Calculations with GPAW 26.7.0 at the HSE06@PBE level were used to find the biaxial strain in the (0001) plane for which the minimum direct gap of BN (P6_3/mmc) lies within 0.020 eV of 4.996 eV. The geometry of each crystal comes from a prior relaxation with rev-vdW-DF2. I could run the calculations only at the following settings: -4.5, -3, -1.5 and 0 %.

The starting point was 0 %, where the value came out as 4.868 eV. Since the first result, taken at the outermost setting, was too low, only one direction was left to explore. The next run used -1.5 % and returned 4.987 eV. With this value inside the tolerance, I ended the search, having made two runs.